For 15 point defects in crystals that contain nitrogen, the aim was to find one with a change in volume per atom of 10.891 %, within 0.500 %. The change in volume per atom was obtained one candidate at a time, with rev-vdW-DF2 in CP2K. From earlier calculations, the following values of distance to the site's neighbours are available for the candidates:

| candidate | crystal structure | defect | mean distance to neighbours (Å) |
|---|---|---|---|
| YSc2AlN4 | C2/m | 12.5% Zr, +1% biaxial strain in the (100) plane | 2.265 |
| HfTi2N3 | Immm | 6.67% P | 2.363 |
| HfTi4CN4 | R3m | 25% Se | 2.667 |
| NbWCN | P3m1 | 25% Ta | 2.231 |
| Al2PN | R3m | Si-doped, cell of 28 atoms | 2.386 |
| Ta3NbN4 | Cmm2 | 25% S | 2.356 |
| ZrTi3NbN5 | I4mm | 10% S | 2.554 |
| Al2Ga4PN5 | P3m1 | 5% O | 2.033 |
| HfTi3N2 | Amm2 | 8.33% Sn | 2.412 |
| HfN | rock salt | 6.25% Cd | 2.337 |
| Sc2GaN3 | P-3m1 | Zr-doped, cell of 24 atoms | 2.234 |
| TaVN2 | P-6 | 16.7% Sb | 2.397 |
| Lu3Sc2N5 | R-3m | 20% O | 2.383 |
| TaNb3N4 | P-6m2 | W-doped, cell of 32 atoms | 2.193 |
| In3P2N | P3m1 | Si-doped, cell of 24 atoms | 2.594 |

In the search, use was made of earlier results for point defects in crystals that contain nitrogen, which show that a larger change in volume per atom is mostly found together with a larger distance to the site's neighbours.

A value of 3.974 % was obtained for TaVN2 with 16.7% Sb, the first candidate. Too low a result was obtained, and the next candidate, HfTi4CN4 with 25% Se, was picked for its larger distance to the site's neighbours of 2.667 Å. Its result is 14.634 %. The last two results, joined by a straight line, reach the target at a distance to the site's neighbours of about 2.572 Å. The candidate nearest to this, ZrTi3NbN5 with 10% S (2.554 Å), gave 11.152 %. This lies within the tolerance, and the search was stopped after three runs, with this crystal as the result.